Finding the pressure at which MgFePbH6 (F-43m) reaches a given lattice parameter a

In this exercise, the pressure is varied until the lattice parameter a of MgFePbH6 (F-43m) equals 6.7828 Å within 0.0200 Å. The values are calculated with MACE-MPA-0 using MACE 0.3.16. Calculations are available only at the following settings: 0, 4, 8, 12 and 16 GPa.

The calculation at 12 GPa, our starting point, gives 6.5797 Å.

We know from physics that pressure usually shortens the lattice parameters. With the present value too low, the appropriate next setting is 8 GPa, and the calculation there gives 6.6765 Å.

A straight line through the last two runs reaches the target at about 3.6 GPa. The nearest available setting is 4 GPa, which gives 6.7836 Å.

This value is close enough to 6.7828 Å, and the search is complete after three runs.

We now collect the runs described above in a single table, keeping the order in which they were made.

```
pressure (GPa)   a (Å)
12              6.5797
8               6.6765
4               6.7836
```